## Which pressure brings MgPbTeSe (P3m1) to the desired band gap

For MgPbTeSe (P3m1), the aim was to find the pressure at which the band gap reaches 0.61 eV, to within 0.02 eV. The calculations were made with PBEsol in FLEUR. The calculations can only be carried out at 0, 1.5, 3 and 4.5 GPa, so the answer is limited to these settings.

A first run at 0 GPa gave a value of 0.93 eV. With the extreme setting of the first run giving too high a result, every remaining candidate lay on a single side of it. Of these, 1.5 GPa was tried next, and the calculation returned 0.81 eV.

On a straight line through the two latest runs, the target falls at about 4.0 GPa. The run at 4.5 GPa, the closest available, gave 0.60 eV. With this result the target is met within the tolerance, after three runs.